The task is to find the strain along the line at right angles to a shortest lattice vector under uniaxial stress at which InSe (single layer) has a minimum direct gap of 1.759 eV, to within 0.010 eV, using calculations with r2SCAN in GPAW. All calculations start from structures that were relaxed with PBE in a previous step. Only -1.6, -0.8, 0, +0.8 and +1.6 % are available as settings for the runs, and any answer must be chosen from among them.

As a starting point we take 0 %, and the result is 1.818 eV.

This is too high, and from a single run we cannot tell which way to go, so we make a second run at +0.8 %. It gives 1.764 eV. This meets the target of 1.759 eV within the tolerance, and the search is complete.